Determining the pressure that yields a target basal-plane Drude plasma energy in In (I4/mmm)

Calculations with WC in SIESTA are used to find the pressure at which the basal-plane Drude plasma energy of In (I4/mmm) matches 10.826 eV, with a tolerance of 0.020 eV. Runs were possible at 0, 0.5, 1 and 2 GPa only, and the discussion below is confined to these settings.

As a starting point, the calculation at 0 GPa gives 10.700 eV. The value obtained at the extreme setting used first is too low. This leaves only the settings on one side to be examined, beginning with 0.5 GPa, for which the calculation gives 10.822 eV. This lies within the tolerance, and the search therefore ends after two runs.